Calculations with r2SCAN in the unnamed plane-wave code were run to find the strain along [010] under uniaxial stress that brought the transverse strain of Nb2O5 (C2/c) to -0.409 % within 0.040 %. The available runs covered -1.6, -0.8, +0.8 and +1.6 %, and nothing in between or beyond.

A first calculation at +0.8 % returned -0.199 %.

Because a crystal that is stretched in one direction usually shrinks across it, and because the value so far was too high, the search continued with +1.6 %. This run gave -0.412 %.

This satisfied the target value, -0.409 %, within the tolerance. The search was stopped after two runs.

Interpolated between the runs, exactly -0.409 % would have been reached at about +1.589 %.